The aim here is to find the biaxial strain in its plane that gives Ga2SeS (single layer) a band gap of 1.1 eV, within 0.1 eV. I ran the calculations with PBE in VASP 6.6.1. Runs can be done at 0, +1.5, +3 and +4.5 % and at no other setting.

The search began at +1.5 %, with a result of 1.7 eV. The result lies above the target, but one run says nothing about the direction, so I added a run at +3 %. That gave 1.4 eV. Drawing a straight line through the last two results, I expected the target near +4.5 %. The closest setting I could use was +4.5 %, which gave 1.1 eV. Since this lies within the tolerance, no further runs were needed. The search took three runs in total.

Here is the complete list of runs, in the sequence in which I made them:

```
strain (%)	band gap (eV)
1.5	1.7
3	1.4
4.5	1.1
```